Controlling the density of Ba2TaBiO6 (R-3) with the pressure

For Ba2TaBiO6 (R-3), we look for the pressure that brings the density to 8.93 g/cm³, allowing a tolerance of 0.05 g/cm³. Each run is a PBEsol calculation in the unnamed plane-wave code. Only the following settings can be computed: 0, 5, 10, 15 and 20 GPa.

A first run at 5 GPa gives a value of 8.42 g/cm³.
The result is too low. Physics helps with the next choice here: pressure raises the density. Following this, we move to 15 GPa, which gives 8.92 g/cm³.
This value is close enough to the target, so the search is finished.